Among 12 crystals of space group I4mm that contain chlorine, we searched for one with an effective electron mass of 0.27 mₑ, within 0.03 mₑ, calculating one candidate at a time with VASP 6.6.1 at the PBE level. For each candidate, the table below gives the band gap obtained in earlier calculations.

| candidate | band gap (eV) |
|---|---|
| Cs2InBiBrCl5 | 1.40 |
| La3YCl4O4 | 4.20 |
| Y4BrCl3O4 | 4.87 |
| Sr4H4BrCl3 | 4.08 |
| Li3AgBrCl3 | 2.35 |
| La3LuCl4O4 | 4.18 |
| Sr4H4Br3Cl | 3.94 |
| La3BiCl4O4 | 3.97 |
| Ba3SrCl4F4 | 5.51 |
| In4Tl4I3Br4Cl | 1.58 |
| Cs2SnI5Cl | 0.43 |
| Na4MgTe2BrCl | 0.58 |

The choice among the candidates is guided by earlier results for crystals of space group I4mm that contain chlorine, in which a larger band gap mostly came with a larger effective electron mass.

The search starts with Li3AgBrCl3, which yields an effective electron mass of 0.40 mₑ. With the result above the target, we turned to Cs2InBiBrCl5, whose band gap of 1.40 eV is smaller, and found 0.29 mₑ. This matches the target of 0.27 mₑ within the tolerance, so this crystal is the one in question.